Share of Al replaced by Ga required for a target band gap of AlAs (zinc blende)

Target: a band gap of 1.052 eV for AlAs (zinc blende), within 0.030 eV, set by share of Al replaced by Ga. Runs use PBEsol in GPAW 26.7.0. The choice of setting is restricted to 0, 25, 50, 75 and 100 %.

The first run, at 100 %, gives 0.377 eV. With the first run at an extreme setting giving too low a value, the search can continue on one side only. It continues with 50 %, which gives 0.993 eV. The change went the right way but not far enough. At 25 %, further on, the result is 1.061 eV. This meets the target within the tolerance, and no further runs are needed.

All runs described above, in order of execution:

| share replaced (%) | band gap (eV) |
|---|---|
| 100 | 0.377 |
| 50 | 0.993 |
| 25 | 1.061 |